The question addressed here is at which pressure the lattice parameter a of GeSiC2 (P3m1) reaches 3.129 Å, within 0.002 Å, and it is answered by MS0 calculations in VASP 6.6.1. Calculations are available only at 0, 2, 4 and 8 GPa, so the answer can be given only in terms of these settings.

The first run, at 0 GPa, gives 3.147 Å. It is established that pressure usually shortens the lattice parameters. As the value found up to this point is too high, the search continued at 2 GPa, where the calculation gave 3.137 Å.

Drawing a straight line through the two most recent runs places the target at roughly 3.6 GPa, so the next run is made at the nearest available setting, 4 GPa, and gives 3.128 Å. With this value inside the tolerance, the search is complete, having taken three runs in total.

The complete sequence of runs set out above is given in the table below, from the first calculation to the last.

| pressure (GPa) | a (Å) |
|---|---|
| 0 | 3.147 |
| 2 | 3.137 |
| 4 | 3.128 |